This section determines the biaxial strain in the (0001) plane that brings the density of ZnGeN2 (R3m) to 6.097 g/cm³ within 0.010 g/cm³. The calculations use PBEsol in VASP. The calculations cover only the settings -1.6, -0.8, 0, +0.8 and +1.6 %.

At −0.8 %, the starting point, the calculation yields 6.052 g/cm³.

So far the value is too low. Given that stretching a crystal usually lowers its density, the search turns to −1.6 %, where the calculation yields 6.124 g/cm³.

The target 6.097 g/cm³ falls between the results for −1.6 % and −0.8 %, which neighbour each other among the settings. Since neither result lies within the tolerance, the search ends with −1.6 % as the closest setting, at 6.124 g/cm³. A straight line between the two results reaches the target near −1.30 %.